It was to be found which of 10 crystals of space group I4mm that contain tellurium reaches a maximum zone-centre phonon frequency without LO shift of 312.24 cm⁻¹, within 5.00 cm⁻¹. For this, the candidates were calculated one at a time with PET-OMat-S, using UPET 0.3.1.

For each candidate the mean nearest-neighbour distance was known beforehand from earlier calculations, as shown in the following table.

| candidate | mean nearest-neighbour distance (Å) |
|---|---|
| CdGe4Te3Se2 | 2.73 |
| HgPb2Te2Se | 3.05 |
| Ni6SiTe2 | 2.47 |
| Ge4SnTe2S3 | 2.65 |
| Ge4PbTe3Se2 | 2.78 |
| MgPb2Te2Se | 2.97 |
| Ge4SnTe3Se2 | 2.75 |
| Cd4SnTe2S3 | 2.69 |
| ZnPb2Te2Se | 2.87 |
| MnGe4Te3Se2 | 2.74 |

Among crystals of space group I4mm that contain tellurium, earlier results indicate that the maximum zone-centre phonon frequency without LO shift is mostly lower where the mean nearest-neighbour distance is larger. This served as a guide in the search.

For MnGe4Te3Se2, the first candidate, the maximum zone-centre phonon frequency without LO shift came out as 180.44 cm⁻¹. To bring the result up, Ni6SiTe2 was taken next, as its mean nearest-neighbour distance of 2.47 Å is smaller. It gave 314.29 cm⁻¹. This lies within the tolerance, and the search was stopped after two runs, with this crystal as the result.